**Finding the right biaxial strain in the (001) plane for a chosen volume per atom in Ag2BrCl (Imma)**

Our target is a volume per atom of 23.152 Å³ for Ag2BrCl (Imma), within 0.020 Å³, and the setting to vary is the biaxial strain in the (001) plane. Each run is a PET-MAD-S 1.6 calculation in UPET 0.3.1. Only certain settings are open to the calculations here, namely 0, +1.2, +2.4 and +3.6 %.

A first calculation at 0 % comes out at 22.862 Å³. At this point the value is too low. It is well established that stretching a crystal usually gives it more volume, so +1.2 % is the sensible next step. It gives 22.991 Å³. If the last two results are joined by a straight line, the target lies at about +2.7 %. The nearest setting available, +2.4 %, gives 23.149 Å³. That is within the tolerance, so the search stops here.